**Finding the strain along [100] under uniaxial stress at which Zr2SiGeO8 (I-4) reaches a target volume per atom**

For Zr2SiGeO8 (I-4), the strain along [100] under uniaxial stress giving a volume per atom of 10.452 Å³ within 0.006 Å³ is located with PBE calculations in VASP. Runs exist for -1.6, -0.8, 0, +0.8 and +1.6 % and for no other setting.

A first run at 0 % gives 10.422 Å³. The result is too low. It is known that stretching a crystal usually gives it more volume, which points to +1.6 %. The run at +1.6 % gives 10.480 Å³. A linear estimate from the last two runs puts the target at about +0.83 %. The nearest setting available is +0.8 %, which gives 10.451 Å³. The target of 10.452 Å³ is thus met within tolerance, after three runs.